We look for the biaxial strain in the (001) plane at which Ba4BiSb (I4mm) has a volume per atom of 44.774 Å³. A deviation of up to 0.100 Å³ is accepted. Each run is a PET-OMat-S calculation with UPET. Runs are only possible at -3, -2, -1 and 0 %.

The search begins at 0 %, with a result of 45.413 Å³. So far the result is too high. From physics, stretching a crystal usually gives it more volume. The next setting is chosen on the side this points to. -1 % gives 44.724 Å³. This value is close enough to the target of 44.774 Å³. The search took two runs. Interpolated between the runs, the setting for exactly 44.774 Å³ is about -0.93 %.